Exercise: which of 11 crystals of three elements has a minimum direct gap of 4.55 eV, within 0.20 eV? The minimum direct gap is calculated with PBEsol in CP2K 2026.2, one candidate at a time. Start from formation energy, known for each candidate from earlier calculations.

```
candidate,structure,formation energy (eV/atom)
ScB3O6,C2,-2.69
TiPtSn,half-Heusler,-0.79
ScAlN2,P-6m2,-1.55
CaTiO3,cubic perovskite,-3.21
TiSiO4,Pmn2_1,-2.89
NbInO4,P-4m2,-2.18
Sc3Ga2N5,C2/m,-1.34
ZrSnS4,Pc,-0.89
KSnI3,cubic perovskite,-1.06
Al2SiO5,Cmcm,-2.90
AlGa4P5,Imm2,-0.45
```

Use the trend found earlier for crystals of three elements: a higher formation energy mostly means a smaller minimum direct gap.

First, ZrSnS4. Its minimum direct gap comes out as 0.54 eV.

This is too low, so a crystal with a lower formation energy comes next: Al2SiO5, with a formation energy of -2.90 eV/atom. It gives 5.60 eV.

The last two results, on a straight line, meet the target at a formation energy of about -2.48 eV/atom. Nearest among those left: ScB3O6, -2.69 eV/atom, giving 4.50 eV.

This is the crystal sought, found after three runs.